Calculations with PBE in the unnamed plane-wave code were made one candidate at a time to find which of 9 silicon-doped crystals had a substitution energy of 1.71 eV, with a tolerance of 0.06 eV. Values of the change in volume per atom, known for each candidate from earlier work, are given in the table below.

| candidate | crystal structure | defect | change in volume (%) |
|---|---|---|---|
| Ga4SbAsP2 | Amm2 | Si-doped, cell of 32 atoms | -0.55 |
| GaIn2SbAs2 | P3m1 | Si-doped, cell of 36 atoms | 0.13 |
| Be2Al3GaO8 | Pm | Si-doped, cell of 42 atoms | -0.09 |
| AlIn5As6 | Cm | Si-doped, cell of 24 atoms | -0.52 |
| BP | I-4m2 | Si-doped, +1.5% biaxial strain in the (001) plane, cell of 32 atoms | 1.31 |
| Mg6BiSbAs2 | Fmm2 | Si-doped, cell of 50 atoms | -0.20 |
| CrSb2 | Pnnm | Si-doped, cell of 24 atoms | -2.74 |
| Sc4AlInN6 | C2 | Si-doped, cell of 48 atoms | 3.87 |
| Al3GaInAs5 | R3m | Si-doped, cell of 40 atoms | 0.27 |

Previous results had indicated that, among silicon-doped crystals, a larger change in volume per atom usually meant a higher substitution energy, and candidates were chosen with this in view.

Starting with Si-doped GaIn2SbAs2, the calculation gave 1.30 eV. The result fell short of the target, and a candidate with a larger change in volume per atom was chosen, Si-doped Al3GaInAs5 at 0.27 %. This gave 1.69 eV. The crystal examined last was accordingly the one being looked for.